**Matching a required maximum atomic spin moment within crystals of space group P-6m2**

This memo covers a search through 10 crystals of space group P-6m2 for a maximum atomic spin moment of 1.7 μB, with a tolerance of 0.1 μB. I run LDA calculations in SIESTA 5.4.2 on one candidate at a time. The geometries come from an earlier relaxation with PBE. From earlier calculations I already have the density of states near the Fermi level of every candidate. They are listed here.

| candidate | DOS within 0.2 eV of the Fermi level (states/eV per atom) |
|---|---|
| Al5Co3Ni2 | 0.9 |
| Co4WMo3 | 1.1 |
| Co2PdRuGe2 | 1.3 |
| Co5Pd | 0.9 |
| MgCo4Ge | 1.7 |
| Al5Co3Ir2 | 1.1 |
| Y2Mn2N3Cl3 | 0.2 |
| Al5Co3Rh2 | 0.9 |
| Co2PdPtGe2 | 1.0 |
| Co2PdIrGe2 | 1.1 |

Earlier results for crystals of space group P-6m2 show that those with a higher density of states near the Fermi level mostly have a smaller maximum atomic spin moment. This relation guides the choice among the candidates. I began with MgCo4Ge. Its maximum atomic spin moment comes out as 1.2 μB. That is too low, so the next candidate should have a lower density of states near the Fermi level. I chose Co2PdRuGe2, whose density of states near the Fermi level is 1.3 states/eV per atom. It gives 0.7 μB. The result for Co2PdRuGe2 moved away from the target, against the rule of thumb, so density of states near the Fermi level is not the only factor. I continue the search. Since the result is below the target, I picked a crystal with a lower density of states near the Fermi level: Al5Co3Ni2, at 0.9 states/eV per atom. It gives 1.7 μB. The result meets the target value 1.7 μB, so this is the crystal I was looking for.